Locating the share of Nb replaced by Ta at which NbAsP (Cm) attains a given lattice parameter c

We sought the share of Nb replaced by Ta at which the lattice parameter c of NbAsP (Cm) reaches 13.548 Å to within 0.007 Å, using PBE calculations in CP2K. Runs are available at 0, 25, 50, 75 and 100 % and at no other settings.

We began at 100 %, which yielded 13.445 Å. An extreme setting was used for the first run, and its value fell short of the target. The remaining candidates therefore all lay to one side of it. Moving to 75 % gave 13.477 Å. From a linear estimate through the last two runs, the target should be reached at roughly 20 %. At 25 %, the closest accessible setting, the value was 13.546 Å. With this value inside the tolerance, the search was concluded.